Finding the biaxial strain in the (0001) plane that gives GaInAs2 (R3m) a target in-plane stress

Using PBE as run in the unnamed plane-wave code, calculations are performed for GaInAs2 (R3m) at several values of the biaxial strain in the (0001) plane until its in-plane stress lies within 0.1 GPa of 1.1 GPa. It should be kept in mind that the runs are restricted to the settings -1, -0.5, +0.5 and +1 %.

The first calculation, at -0.5 %, gives -0.6 GPa. More stretching needs more tensile stress, as is known from physics. With the current value too low, this fixes the side on which the next setting lies, and +0.5 % was therefore run. Its result was 0.6 GPa. The last two runs define a straight line that crosses the target at about +0.92 %. Of the available settings, +1 % is closest, and it yields 1.1 GPa. This is close enough to the target to end the search, which took three runs in total.

All runs described in this section appear in the following table, listed in the sequence in which they were made.

```
strain (%)  in-plane stress (GPa)
-0.5                         -0.6
0.5                           0.6
1                             1.1
```